**Matching a formation energy specification within crystals that contain niobium**

Question: which of 14 crystals that contain niobium has a formation energy of −0.890 eV/atom, within 0.090 eV/atom? The formation energy is calculated for one candidate at a time with PBE in Quantum ESPRESSO 7.5. For each candidate, the mean nearest-neighbour distance is already known from earlier calculations:

| candidate | structure | mean nearest-neighbour distance (Å) |
|---|---|---|
| KLiTaNbO6 | C2 | 2.045 |
| NbSi2 | P6_222 | 2.590 |
| NbRh | P4/mmm | 2.800 |
| Ba2ScNbO6 | P4/mmm | 2.185 |
| TiNbGe4 | F222 | 2.650 |
| Nb3Sn | Pm-3n | 2.737 |
| ZrNbN2 | P-3m1 | 2.244 |
| TaNb2P2C | Cm | 2.352 |
| Nb2VCN2 | I4mm | 2.119 |
| NbMoN2 | P6_3/mmc | 2.180 |
| K2NbVO6 | Fm-3m | 2.094 |
| HfNb4C2N3 | R-3m | 2.220 |
| Nb2AsPO10 | P-4m2 | 1.657 |
| Hf2NbMoC4 | R3m | 2.254 |

Among crystals that contain niobium, a larger mean nearest-neighbour distance has mostly gone with a higher formation energy in earlier results, and the search uses this as a guide. Run 1: NbMoN2, with −0.736 eV/atom. That is too high, so a crystal with a smaller mean nearest-neighbour distance is next: Nb2VCN2, with a mean nearest-neighbour distance of 2.119 Å. It gives −0.838 eV/atom. That matches the target of −0.890 eV/atom, and the search ends after two runs.